Adjusting biaxial strain in the (0001) plane to reach a target in-plane stress for Si9SnC2 (P3)

The aim here is to find the biaxial strain in the (0001) plane for which Si9SnC2 (P3) has an in-plane stress of 2.3 GPa, to within 0.5 GPa. Calculations were carried out with tblite at the GFN1-xTB level. Runs are available at -2, -1, +1 and +2 % and at no other settings.

At -2 %, the calculated value is -5.2 GPa. The value obtained so far is too low. Since more stretching needs more tensile stress, the next run was made at -1 %, which gives -2.5 GPa. The last two values, joined by a straight line, point to about +0.8 %. Since +1 % is the closest available setting, it was used next and gives 2.4 GPa. This meets the target within the tolerance, and the search is therefore complete.